### Matching a prescribed work function within a set of films that contain silicon

Among 10 films that contain silicon, the aim is to find one with a work function of 4.34 eV, within 0.07 eV, calculating one candidate at a time with PBE in Quantum ESPRESSO.

From earlier calculations, the mean nearest-neighbour distance is available for every candidate. These values appear in the table that follows.

```json
[
  {"candidate": "Pd2SiGe(001)", "crystal structure": "P2_1/m", "film": "6.3 Å", "mean nearest-neighbour distance (Å)": 2.45},
  {"candidate": "LaCoSi(100)", "crystal structure": "P4/nmm", "film": "8.1 Å", "mean nearest-neighbour distance (Å)": 2.46},
  {"candidate": "NbWSi4(010)", "crystal structure": "Cmmm", "film": "16.1 Å", "mean nearest-neighbour distance (Å)": 2.59},
  {"candidate": "SiPbC2(11-20)", "crystal structure": "R3m", "film": "8.5 Å", "mean nearest-neighbour distance (Å)": 1.96},
  {"candidate": "ZrTiSi4(110)", "crystal structure": "F222", "film": "8.6 Å", "mean nearest-neighbour distance (Å)": 2.54},
  {"candidate": "Mg6SiGe2(100)", "crystal structure": "Immm", "film": "6.8 Å", "mean nearest-neighbour distance (Å)": 2.73},
  {"candidate": "CoAuSi2(100)", "crystal structure": "Pmn2_1", "film": "7.0 Å", "mean nearest-neighbour distance (Å)": 2.29},
  {"candidate": "La2AlPtSi2(100)", "crystal structure": "Imm2", "film": "4.3 Å", "mean nearest-neighbour distance (Å)": 2.65},
  {"candidate": "CoNiSiGe(110)", "crystal structure": "Pmm2", "film": "4.5 Å", "mean nearest-neighbour distance (Å)": 2.32},
  {"candidate": "TiSi2(010)", "crystal structure": "Fddd", "film": "8.3 Å", "mean nearest-neighbour distance (Å)": 2.52}
]
```

As earlier results for films that contain silicon show, those with a larger mean nearest-neighbour distance tend to have a smaller work function, which serves as a guide in choosing candidates.

First, CoNiSiGe(110) is calculated, giving a work function of 4.80 eV.

Too high a result points to a larger mean nearest-neighbour distance, and LaCoSi(100), at 2.46 Å, is calculated next, yielding 3.00 eV.

Next comes Pd2SiGe(001), chosen for its smaller mean nearest-neighbour distance of 2.45 Å because the last result was too low, and it yields 4.33 eV.

Since the result is close enough to the target of 4.34 eV, this is the crystal sought, found after three runs.